Finding the biaxial strain in the (10-10) plane that gives YGa2InO6 (R3) a chosen volume per atom

The goal is a volume per atom of 12.15 Å³ for YGa2InO6 (R3), with a tolerance of 0.02 Å³. We vary the biaxial strain in the (10-10) plane and calculate each case with PBE in VASP 6.6.1. Not every setting can be computed. The runs are limited to 0, +1, +2 and +3 %.

The search begins at +2 %, and this run gives 12.29 Å³. Here the result is too high. Since stretching a crystal usually gives it more volume, we can tell where to look rather than guess. The next run uses 0 %, and it yields 12.02 Å³. A linear estimate from the last two runs puts the target at about +1.0 %. The closest setting we can use is +1 %, and it gives 12.15 Å³. This is within the tolerance of the target, so the search ends after three runs.